At what pressure does MgNi3O4 (Pm-3m) reach a lattice parameter a of 5.913 Å, within 0.003 Å? To find out, I run calculations with rigid-ion Morse in LAMMPS. The calculations can be set up at 0, 1.5, 3 and 6 GPa, and at no other settings.

The run at 0 GPa comes out at 5.942 Å. So far the result is too high. It is known that pressure usually shortens the lattice parameters. That points to 3 GPa as the next setting, and it gives 5.912 Å. That is close enough to the target of 5.913 Å, and the search stops after two runs.